Screening crystals that contain aluminium for a specified transverse speed of sound

Which of 10 crystals that contain aluminium has a transverse speed of sound of 2.6 km/s, within 0.1 km/s? The transverse speed of sound is calculated with PET-OMat-S in UPET 0.3.1, one candidate at a time.

The following table gives the known mean atomic mass of each candidate.

```json
[
  {"candidate": "Al6Ni4CuPt", "structure": "Pm", "mean atomic mass (u)": 54.6},
  {"candidate": "TiAl2Pt", "structure": "P4/mmm", "mean atomic mass (u)": 74.2},
  {"candidate": "ZrHfAl2Pd2", "structure": "P-62m", "mean atomic mass (u)": 89.4},
  {"candidate": "Ti5Al10Co", "structure": "P4mm", "mean atomic mass (u)": 35.5},
  {"candidate": "Y4AlInN6", "structure": "P3m1", "mean atomic mass (u)": 48.5},
  {"candidate": "Al3BP2N2", "structure": "Pm", "mean atomic mass (u)": 22.7},
  {"candidate": "Al2InB3Sb5As", "structure": "P1", "mean atomic mass (u)": 73.7},
  {"candidate": "Al8Co3Ni4Rh", "structure": "P4/mmm", "mean atomic mass (u)": 45.6},
  {"candidate": "Al6Ni2Ru", "structure": "P-3m1", "mean atomic mass (u)": 42.3},
  {"candidate": "Al3Ga3As2PN3", "structure": "P31m", "mean atomic mass (u)": 42.7}
]
```

For crystals that contain aluminium, earlier results link a higher mean atomic mass to a lower transverse speed of sound in most cases. The choice follows this rule.

First candidate: Al3Ga3As2PN3. Its transverse speed of sound comes out as 3.3 km/s.

The value lies above the target, so Al6Ni4CuPt is chosen for its higher mean atomic mass, 54.6 u. It yields 2.9 km/s.

Too high. Next is a crystal with a higher mean atomic mass: Al2InB3Sb5As, at 73.7 u. It gives 2.6 km/s.

The target of 2.6 km/s is met by Al2InB3Sb5As, at 2.6 km/s, after three runs.